Task: find the strain along [11-20] under uniaxial stress at which the maximum zone-centre phonon frequency without LO shift of Si3N4 (P6_3/m) reaches 1074.11 cm⁻¹ within 0.80 cm⁻¹, using r2SCAN calculations in the unnamed code. Runs are possible only at -2.25, -1.5, -0.75 and 0 %.

First, at 0 %, the result is 1068.61 cm⁻¹. Since the first run, at an end setting, already gave a value that is too low, only one side is left. Next: -1.5 %, giving 1076.30 cm⁻¹.

Drawing a straight line through the last two results gives roughly -1.07 %. The closest setting, -0.75 %, yields 1072.53 cm⁻¹. The search ends without a match. The results for -1.5 % and -0.75 % enclose 1074.11 cm⁻¹, yet both miss the tolerance, -0.75 % being closer with 1072.53 cm⁻¹. A straight line gives about -1.06 %.